For SiGe3 (P-3m1), the biaxial strain in the (11-20) plane is varied until the maximum zone-centre phonon frequency without LO shift comes to 376.0 cm⁻¹ within 0.8 cm⁻¹. Runs use UPET with PET-OMAD-S. Calculations can be run at -1, 0, +1 and +2 % and at no other settings.

The search starts at 0 % with a result of 386.1 cm⁻¹.

This is too high, and one run does not show which way to go, so a second run is made at +2 %. It gives 376.3 cm⁻¹. The tolerance is met, which completes the search after two runs.